Finding the isotropic strain at which MgSe (rock salt) reaches a given shortest interatomic distance

Using the unnamed code and PBE, we sought the isotropic strain at which the shortest interatomic distance of MgSe (rock salt) comes to 2.81 Å, with a tolerance of 0.01 Å. Runs are available only at -4.33, -1.32, 0, +2.22 and +5.85 %.

First result: 2.75 Å, at 0 %.

The value so far is too low. Since stretching the lattice lengthens the bonds, the next setting is +5.85 %, which gives 2.92 Å.

A straight line through the last two runs reaches the target near +2.1 %. The nearest available setting, +2.22 %, gives 2.81 Å.

This lies close enough to the target of 2.81 Å, and the search is complete after three runs.